Finding the pressure that gives TaNb4CN4 (Amm2) a target volume per atom

Calculations with PBE in VASP are used to find out at which pressure the volume per atom of TaNb4CN4 (Amm2) equals 10.76 Å³, to within 0.02 Å³. Only the settings 0, 4, 8 and 12 GPa can be computed.

Starting at 0 GPa, the calculation returns 11.04 Å³.

A result that is too high can be corrected with a known relation, namely that pressure lowers the volume per atom. Following it, the search continues at 8 GPa, which gives 10.77 Å³. This value matches 10.76 Å³ within the tolerance, which ends the search.